**Screening films that contain arsenic for a target ionisation energy**

We search 9 films that contain arsenic for one with an ionisation energy of 4.9 eV within 0.1 eV, calculating ionisation energy with r2SCAN in VASP for one candidate at a time. The calculations used structures relaxed at the PBEsol level.

From earlier calculations, the candidates have the following band gaps:

```
candidate         crystal structure                    film  band gap (eV)
Sb2AsS2(110)                   C2/m                  11.0 Å          0.465
K4ZnAs2(11-20)                 R-3m                   8.5 Å          0.596
B4As3N(110)                       –  14 Å, N at the surface          0.166
AlIn4As5(100)                 I-4m2                   8.5 Å          1.311
Al5AsP2N2(11-20)                R3m                   3.6 Å          2.159
Ga2BSb2As(100)                 Imm2                   7.9 Å          0.238
As2Te2S(010)                     Cm                   3.9 Å          1.488
Al5As2P3(11-20)                 R3m                   3.9 Å          2.443
CaAlAs(11-20)                  P3m1                   7.9 Å          0.485
```

Earlier results for films that contain arsenic show that a larger band gap mostly accompanies a higher ionisation energy. This trend guides the choice of candidates.

Initial candidate: K4ZnAs2(11-20), with 2.9 eV.

The last value lies below the target. Moving to a larger band gap, Al5AsP2N2(11-20) (2.159 eV) is calculated, and 5.7 eV is obtained.

A straight line through the last two results places the target at a band gap of about 1.712 eV. The closest remaining candidate is As2Te2S(010) (1.488 eV), which gives 5.5 eV.

The next candidate, AlIn4As5(100), has a smaller band gap of 1.311 eV, chosen because the last result was too high. Its result is 5.2 eV.

We find no crystal that meets the criterion. The expected band gap lies between 0.596 eV and 1.311 eV, as inferred from the computed values and the rule used to select candidates. None of the candidates not yet computed has a band gap in that range. The closest computed value, 5.2 eV, belongs to AlIn4As5(100).